The aim is to find which of 12 crystals that contain hafnium has a Debye temperature of 471.6 K, within 20.0 K. The Debye temperature is calculated with PET-OMAD-S in UPET, one candidate at a time.

Each candidate's mean atomic mass is already available, as listed below.

| candidate | mean atomic mass (u) |
|---|---|
| SrHfB4C4 (P4/m) | 35.74 |
| HfSF2 (P4/mmm) | 62.14 |
| HfGeN2 (P4/mmm) | 69.78 |
| HfCd (P4/nmm) | 145.45 |
| Zr3HfSi4 (Pm) | 70.56 |
| HfV3C4 (Pm-3m) | 47.42 |
| HfCu (R-3m) | 121.02 |
| Zr2Hf3N5 (Immm) | 78.80 |
| HfTiN2 (P4/mmm) | 63.59 |
| Zr3Hf5N8 (Cm) | 79.89 |
| HfWMoC3 (P3m1) | 82.39 |
| HfTa5C6 (P-3m1) | 96.28 |

Earlier results for crystals that contain hafnium show that those with a higher mean atomic mass mostly have a lower Debye temperature, which guides the choice. The first candidate is HfCu, with a Debye temperature of 206.6 K. The result is too low. Next is HfGeN2, whose mean atomic mass is lower (69.78 u), giving 457.9 K. With the target of 471.6 K met within tolerance, this crystal ends the search. In total, two runs were made.